For VC (rock salt), we look for the biaxial strain in the (001) plane that gives an in-plane stress of −18.380 GPa, accepting a deviation of 2.000 GPa. The runs are done with VASP at the r2SCAN level. Each run must use one of the settings -2, -1, +1 and +2 %. Other settings are not available.

The first run, at +2 %, gives 13.217 GPa. Known from physics: more stretching needs more tensile stress. With the current value too high, the search moves to −1 % and obtains −7.957 GPa. From a linear estimate through the two most recent runs, the target should lie at about −2.5 %. The next run is at −2 %, the nearest available setting, and gives −16.988 GPa. With this, the target of −18.380 GPa is met within the tolerance, and the search stops.

The table below lists every run described above, in the order in which it was made.

| strain (%) | in-plane stress (GPa) |
|---|---|
| 2 | 13.217 |
| −1 | −7.957 |
| −2 | −16.988 |